Searching crystals of three elements for a given band gap

We search 13 crystals of three elements for a band gap of 3.19 eV, allowing 0.10 eV. The candidates are calculated one after another with WC, using GPAW. Before these calculations, the structures had been relaxed with PBE. The following table gives the known mean atomic mass for each candidate.

| candidate | mean atomic mass (u) |
|---|---|
| ZrSiO4 (Pmc2_1) | 30.6 |
| LuNbO4 (P-4m2) | 55.3 |
| Ta6AlSb (Pm-3) | 154.3 |
| KLiBr2 (P4/mmm) | 51.5 |
| AlCu2B2 (Cmmm) | 35.1 |
| SnSiO4 (C2) | 35.1 |
| Co6WMo (P-6m2) | 79.2 |
| Ni3PtSi4 (Pm) | 60.4 |
| ScNbO4 (Cmmm) | 33.6 |
| SrCa3S (Pm-3m) | 48.0 |
| LuGaO3 (C2/m) | 58.5 |
| KNbO3 (P4mm) | 36.0 |
| Sc3InO6 (Cm) | 34.6 |

For crystals of three elements, earlier results show that mean atomic mass and band gap mostly move in opposite directions: a higher mean atomic mass usually means a smaller band gap. The choice follows from this. First, LuGaO3 is calculated. The result is 2.88 eV. To bring the value up, we pick a crystal whose mean atomic mass is lower: KLiBr2, at 51.5 u. The result is 2.87 eV. This runs against the rule of thumb: KLiBr2 takes us further from the target. Other factors besides the mean atomic mass play a part, so the search goes on. To bring the value up, we pick a crystal whose mean atomic mass is lower: SrCa3S, at 48.0 u. The result is 0.00 eV. Contrary to expectation, the result for SrCa3S lies further from the target. The mean atomic mass is only a rough guide, and we continue. To bring the value up, we pick a crystal whose mean atomic mass is lower: ZrSiO4, at 30.6 u. The result is 4.35 eV. To bring the value down, we pick a crystal whose mean atomic mass is higher: KNbO3, at 36.0 u. The result is 1.52 eV. The result is below the target. We therefore turn to a crystal with a lower mean atomic mass, namely Sc3InO6 (34.6 u), and obtain 3.24 eV. This is the crystal we were looking for, so the search ends here.